Finding the strain along [010] under uniaxial stress that gives Mo4Te6SeS (Pm) a wanted transverse strain

The task: find the strain along [010] under uniaxial stress at which Mo4Te6SeS (Pm) has a transverse strain of -0.26 %, to within 0.03 %. Each run is a MACE-MPA-0+D3(BJ) calculation in MACE 0.3.16. Only the settings -1, -0.5, +0.5 and +1 % are available for runs.

Start with +0.5 %: the result is -0.14 %.
So far the result is too high. We know that a crystal that is stretched in one direction usually shrinks across it, so we move to +1 % and get -0.28 %.
That is close enough to -0.26 %, so we stop.